The task is to find, among 12 crystals that contain boron, one whose minimum direct gap equals 8.60 eV within 0.30 eV. Each candidate is calculated in turn with the unnamed code at the PBEsol level.

The shortest interatomic distance of each candidate is known from earlier calculations and is listed in the following table.

| candidate | shortest distance (Å) |
|---|---|
| B6P (R-3m) | 1.73 |
| BN (P4_2/mnm) | 1.53 |
| BN (P6_3/mmc) | 1.44 |
| B2O3 (Cmc2_1) | 1.38 |
| MgB2C2 (Pnnm) | 1.57 |
| B6As (R-3m) | 1.73 |
| AlBO3 (R-3c) | 1.38 |
| Al3BC (P6_3/mmc) | 2.00 |
| BAs (P4_2/mnm) | 2.04 |
| BiB (zinc blende) | 2.36 |
| B4C (Cm) | 1.43 |
| BN (wurtzite) | 1.56 |

For crystals that contain boron, a smaller minimum direct gap has mostly been found together with a larger shortest interatomic distance in earlier results, and candidates are chosen on this basis.

A first calculation is made for B6P, giving 2.42 eV. The value falls short of the target. Next, B2O3 is chosen for its smaller shortest interatomic distance (1.38 Å), and 8.72 eV is obtained. This is the crystal that was sought, and the search ends after two runs.